### Tuning the ionisation energy of PtSnS4 (single layer) through the biaxial strain in its plane

We searched for the biaxial strain in its plane that gave PtSnS4 (single layer) an ionisation energy of 6.68 eV, within 0.01 eV. The calculations used HSE06@PBE in GPAW. The crystal structures had been relaxed with PBE before these calculations. The answer had to come from runs at -1, 0, +1 and +2 %. Those were the only settings allowed.

First we tried 0 %. That gave 6.75 eV.

This was too high. With one run only, the direction was unknown. A run at −1 % gave 6.68 eV. This was within the tolerance. The search stopped.